### Searching crystals that contain cadmium for a target band gap

The task is to find, among 17 crystals that contain cadmium, one with a band gap of 0.707 eV within 0.090 eV. Candidates are calculated one after another using PBEsol in GPAW. The crystal structures had been relaxed with r2SCAN before these calculations were carried out.

Each candidate is listed below together with its mean atomic mass, which is known in advance.

| candidate | structure | mean atomic mass (u) |
|---|---|---|
| CdPbSeS | P4/mmm | 107.66 |
| MgCd2SeS2 | Imm2 | 65.37 |
| CdCN2 | R-3m | 38.11 |
| ZrCdCu2Se4 | I-42m | 80.83 |
| Cd2Ge2I3N3 | R3 | 79.28 |
| ZnBeCdSe3 | P3m1 | 70.62 |
| CdTiO3 | R-3 | 41.65 |
| CdSeO4 | Pmn2_1 | 42.56 |
| Be5CdTe6 | P31m | 76.92 |
| In2CdSnP4 | I-42m | 73.08 |
| Cd2Sn3O8 | C2/m | 54.53 |
| CdPbSe2 | P3m1 | 119.39 |
| ZnCd5S6 | C2/m | 68.32 |
| CaMg2CdO4 | Cm | 33.14 |
| Zn2CdS3 | Cmc2_1 | 56.56 |
| Cd5Te3Se2 | C2/m | 110.28 |
| Mg2Cd2Te2SeS | Pmm2 | 79.96 |

For crystals that contain cadmium, previous calculations suggest that as the mean atomic mass rises, the band gap tends to fall. We choose the next candidate on that basis.

The search begins with CaMg2CdO4, for which the result is 1.722 eV. To bring the value down, we pick a crystal with a higher mean atomic mass: Zn2CdS3, at 56.56 u. This gives 1.623 eV. The result is above the target, so we move to a crystal with a higher mean atomic mass. We choose Mg2Cd2Te2SeS (79.96 u), which gives 1.041 eV. This is too high, so the next candidate should have a higher mean atomic mass: ZrCdCu2Se4, with 80.83 u. It gives 0.727 eV. That is within the tolerance, so the search ends here after four runs.